Among 13 crystals of space group I4/mmm, the goal is a density of 5.671 g/cm³, within 0.300 g/cm³. Candidates are calculated individually with PET-OMAD-S using UPET 0.3.1. Here is the mean atomic mass of every candidate, which is already available.

```
candidate   mean atomic mass (u)
Cd5Te4Se                  115.14
Bi2TeO2                   115.51
TiIr3                     156.13
Ba3In2O5F2                 63.30
LuAg2                     130.24
Sc3GaN4                    32.58
Pb5SeS4                   124.32
TaGe2                     108.74
CaAu2Si2                   98.04
SrLi2Ta2S7                 57.32
CaPd2Ge2                   79.64
YTi2Ga4                    66.22
AlAg3                      87.65
```

For crystals of space group I4/mmm, earlier results show that those with a higher mean atomic mass mostly have a higher density. That helps decide which candidate to try next.

Starting with CaPd2Ge2, the calculated density is 7.200 g/cm³. Too high, so the next choice is YTi2Ga4, whose mean atomic mass is lower at 66.22 u. The result is 6.439 g/cm³. From a straight line through the two most recent results, the target should sit at a mean atomic mass of about 52.68 u. The best match left is SrLi2Ta2S7 at 57.32 u, giving 4.824 g/cm³. Drawing a straight line through the last two points, the target corresponds to a mean atomic mass near 61.99 u. The nearest remaining crystal is Ba3In2O5F2 (63.30 u), which gives 6.345 g/cm³. At this point there is nothing left to try. The rule we used, together with the values already in hand, puts the mean atomic mass of the wanted crystal between 57.32 u and 63.30 u, with 5.671 g/cm³ as the aim. None of the untried candidates has a value in that range. For reference, Ba3In2O5F2 came closest at 6.345 g/cm³.